Sought: a crystal among 11 crystals of three elements whose band gap is 2.012 eV, within 0.090 eV. The band gap is obtained with PBEsol+D3 in PySCF, for one candidate at a time. Prior to these calculations, all structures were relaxed with PBE.

The candidates are listed below together with their known mean atomic mass.

| candidate | structure | mean atomic mass (u) |
|---|---|---|
| Si5GeN8 | R-3m | 23.22 |
| Cs5AgS3 | P-62m | 96.51 |
| ZnGeCl6 | R-3 | 43.84 |
| Si3Ge3N8 | R-3m | 29.59 |
| SiGe5N8 | R-3m | 35.95 |
| LiInSe2 | Pna2_1 | 69.93 |
| AlGa3P4 | P-43m | 45.01 |
| HgCdTe2 | P-4m2 | 142.05 |
| SiGeO4 | Cmmm | 27.45 |
| CdHg3Te4 | P-43m | 153.07 |
| ZnPbCl6 | R-3 | 60.66 |

The choice was guided by earlier results for crystals of three elements, in which the band gap is mostly smaller where the mean atomic mass is higher.

1. The first candidate is Cs5AgS3, and its band gap comes out as 0.877 eV.
2. The last value lies below the target. Moving to a lower mean atomic mass, SiGe5N8 (35.95 u) is calculated, and 1.996 eV is obtained.

The target of 2.012 eV is matched within the tolerance by this crystal, and the search was closed after two runs.